Steering the density of InAlN2 (P3m1) with the biaxial strain in the (10-10) plane

Which biaxial strain in the (10-10) plane puts the density of InAlN2 (P3m1) at 5.366 g/cm³, allowing 0.010 g/cm³ either way? Runs with PBEsol in VASP provide the answer. Runs were possible at a fixed set of values, namely -2, -1, 0, +1 and +2 %.

A first run at 0 % returns 5.463 g/cm³.

The value stands too high at this point. Because stretching a crystal usually lowers its density, the right move is clear. The search goes to +1 %. There it finds 5.397 g/cm³.

The value moved toward the target but did not reach it. The next run, at +2 %, goes further. It gives 5.331 g/cm³.

The two neighbouring settings +1 % and +2 % enclose the target of 5.366 g/cm³. Yet neither result lands within the tolerance. There is no setting in between to try. The best available is +1 %, at 5.397 g/cm³. A linear estimate places the target near +1.5 %.

The table that follows sums up the runs, from first to last.

| strain (%) | density (g/cm³) |
|---|---|
| 0 | 5.463 |
| 1 | 5.397 |
| 2 | 5.331 |